## Search for the biaxial strain in the (001) plane at which GaAs (zinc blende) reaches a set Young's modulus

I want to find the biaxial strain in the (001) plane at which GaAs (zinc blende) has a Young's modulus of 99.5 GPa, within 0.6 GPa. For this, I run PBEsol calculations in Quantum ESPRESSO. The protocol allows runs at 0, +1.5, +3 and +4.5 % and at no other settings.

My first calculation is at 0 %, with a result of 106.9 GPa.

The first run, at the extreme end of the available settings, gave a result that was too high, so only the settings on one side of it remain. I continue with +1.5 %, which gives 103.8 GPa.

From a straight line through the last two results, I expect the target near +3.6 %. At +3 %, the nearest setting I can use, the result is 99.5 GPa.

The result lies within the tolerance. I end the search after three runs.

I list the complete sequence of runs below, in the order in which I performed them.

| strain (%) | Young's modulus (GPa) |
|---|---|
| 0 | 106.9 |
| 1.5 | 103.8 |
| 3 | 99.5 |